Among 10 phosphorus-doped crystals, the task is to identify a crystal whose maximum gap near the Fermi level equals 0.39 eV within 0.01 eV. Each candidate in turn is calculated with PBE+D3(BJ) in VASP 6.6.1. Earlier calculations give the change in volume per atom for each candidate, as shown in the following table.

```
candidate   crystal structure                                                                defect  change in volume (%)
HfSn2S6                  C2/m                                             P-doped, cell of 27 atoms                 −2.12
MoTeSe                    R3m                                             P-doped, cell of 48 atoms                 −1.12
WMoSe4                  P-6m2   P-doped, −1.6% biaxial strain in the (0001) plane, cell of 24 atoms                 −1.62
MoSe2                P6_3/mmc                                             P-doped, cell of 24 atoms                 −1.62
ZrHf3Se4S4               P3m1                                             P-doped, cell of 36 atoms                 −1.09
WSeS                    P-6m2                                             P-doped, cell of 24 atoms                 −0.79
GaSe                      R3m                                             P-doped, cell of 28 atoms                 −1.88
ZrSnS4                   P3m1                                             P-doped, cell of 24 atoms                 −0.50
MgAl2Se2S2               R-3m   P-doped, −2.4% biaxial strain in the (0001) plane, cell of 28 atoms                 −0.31
MoS2                 P6_3/mmc  P-doped, +0.75% biaxial strain in the (0001) plane, cell of 24 atoms                 −1.76
```

For phosphorus-doped crystals, it is known from earlier results that the change in volume per atom and the maximum gap near the Fermi level mostly rise together: those with a larger change in volume per atom tend to have a larger maximum gap near the Fermi level. This served as a guide in choosing.

Starting with P-doped ZrSnS4, the calculated maximum gap near the Fermi level is 0.60 eV. With the result too high, P-doped ZrHf3Se4S4 is chosen next for its smaller change in volume per atom of −1.09 %. It gives 0.38 eV. This crystal therefore meets the target of 0.39 eV, and no further candidates need to be examined.